The target is a mean nearest-neighbour distance of 2.729 Å for NbMo2 (CdI2 type), within 0.002 Å. The corresponding biaxial strain in the (0001) plane is located by a sequence of PET-OMAD-S calculations in UPET. Runs can be performed at 0, +1.2, +2.4 and +3.6 % and at no other settings.

The first run, at 0 %, gives 2.734 Å.

The search began at an extreme of the available settings. The value obtained there was too high, which leaves only settings on one side. Of these, +1.2 % is taken next and gives 2.729 Å.

With this result inside the tolerance, the search ends.